### Matching a required volume per atom within crystals of four elements

The task in this entry is to find, among 12 crystals of four elements, one whose volume per atom is 14.6 Å³ within 0.9 Å³. Each candidate is calculated separately with rev-vdW-DF2 in CP2K 2026.2. Known beforehand is the mean atomic mass of each candidate. It is listed here.

<table>
<tr><th>candidate</th><th>structure</th><th>mean atomic mass (u)</th></tr>
<tr><td>AlIn4AsP4</td><td>Imm2</td><td>69</td></tr>
<tr><td>TaNb4CN4</td><td>Amm2</td><td>62</td></tr>
<tr><td>GaInTeSe</td><td>R3m</td><td>98</td></tr>
<tr><td>CsRbCd2Br6</td><td>Fm-3m</td><td>92</td></tr>
<tr><td>HgPb4Te4Se</td><td>R3m</td><td>162</td></tr>
<tr><td>ZrTi2NbN4</td><td>P2/m</td><td>42</td></tr>
<tr><td>TaWSe3S</td><td>P3m1</td><td>106</td></tr>
<tr><td>Cd3Pb3Se4S2</td><td>P4mm</td><td>112</td></tr>
<tr><td>TaNbVSi6</td><td>P2</td><td>55</td></tr>
<tr><td>SrCaAsCl</td><td>Pmmm</td><td>60</td></tr>
<tr><td>TaBiP2Cl2</td><td>P-6m2</td><td>87</td></tr>
<tr><td>ZrHfPdSi</td><td>Pm</td><td>101</td></tr>
</table>

In earlier results for crystals of four elements, crystals with a higher mean atomic mass mostly had a larger volume per atom. I rely on this when picking the next candidate.

For SrCaAsCl, the first candidate, the result is 28.7 Å³.

Since the result lies above the target, I choose a candidate with a lower mean atomic mass. It is ZrTi2NbN4 (42 u), and the result is 10.5 Å³.

On a straight line through the last two results the target lies at a mean atomic mass of about 46 u, so I go to TaNbVSi6, which comes nearest among the rest at 55 u. It yields 14.1 Å³.

This crystal fits 14.6 Å³, and it ends the search after three runs.